We have 15 hafnium vacancies. We want one whose defect formation energy is 4.635 eV, give or take 0.600 eV. Candidates are calculated one by one with PBE in VASP. Each candidate's maximum shift of a host atom is already known from earlier work. Here they are.

| candidate | crystal structure | defect | max. shift of a host atom (Å) |
|---|---|---|---|
| Hf4TiN5 | R-3m | Hf vacancy (site 2 of 2), cell of 29 atoms | 0.158 |
| ZrHf5N6 | P-3m1 | Hf vacancy (site 2 of 3), cell of 35 atoms | 0.080 |
| Sr2ZrHfO6 | P4/mbm | Hf vacancy, cell of 39 atoms | 0.221 |
| HfWN2 | P-6 | Hf vacancy (3-fold site), cell of 35 atoms | 0.068 |
| Zr2HfN3 | I4/mmm | Hf vacancy, cell of 29 atoms | 0.141 |
| HfNbAlC | P-3m1 | Hf vacancy, cell of 31 atoms | 0.086 |
| Zr3HfO8 | P-4m2 | Hf vacancy, cell of 47 atoms | 0.200 |
| HfTeSe | – | Hf vacancy, sheet, cell of 35 atoms | 0.413 |
| ZrHf2TiO8 | C2/m | Hf vacancy, cell of 35 atoms | 0.364 |
| Li2HfWO6 | R3 | Hf vacancy, cell of 39 atoms | 0.719 |
| Hf | hcp | Hf vacancy, cell of 35 atoms | 0.032 |
| Hf6AlSiC4 | P-6m2 | Hf vacancy (site 1 of 3), cell of 35 atoms | 0.572 |
| HfN | NiAs type | Hf vacancy, −3% biaxial strain in the (0001) plane, cell of 35 atoms | 0.076 |
| ZrHf3CN3 | I4mm | Hf vacancy (next to 2 C and 4 N), cell of 31 atoms | 0.136 |
| ZrHf3C4 | R-3m | Hf vacancy (site 1 of 2), cell of 31 atoms | 0.095 |

Among hafnium vacancies, a larger maximum shift of a host atom mostly goes with a higher defect formation energy. We use this to choose the next candidate.

Start with the Hf vacancy in Sr2ZrHfO6. The calculated defect formation energy is 16.711 eV.

The result is above the target. We move to the Hf vacancy in Hf, with a smaller maximum shift of a host atom of 0.032 Å. Its result is 2.231 eV.

Drawing a straight line through the last two results suggests a maximum shift of a host atom of about 0.063 Å. Next is the Hf vacancy in HfWN2, which comes nearest with 0.068 Å. It returns 4.836 eV.

With 4.836 eV, the Hf vacancy in HfWN2 is on target. We needed three runs.